Goal: the biaxial strain in the (11-20) plane at which the mean nearest-neighbour distance of La2Ni2I (P-6m2) reaches 2.7950 Å, within 0.0030 Å. Calculations use PBEsol in Quantum ESPRESSO 7.5. The choice is limited to -2.25, -1.5, -0.75 and 0 %. Runs at other settings are not possible.

Starting point: 0 %. Result: 2.8173 Å. The value so far is too high. It is known that stretching a crystal usually moves its atoms apart. So the next setting is -1.5 %. It gives 2.7891 Å. Bracketed by -1.5 % and 0 %. Next setting: -0.75 %, in between. Value: 2.8034 Å. -1.5 % and -0.75 % are adjacent settings. Their results bracket the target of 2.7950 Å. Neither lies within the tolerance. The nearer one is -1.5 %, giving 2.7891 Å. The target would be reached at about -1.19 % on a straight line between them.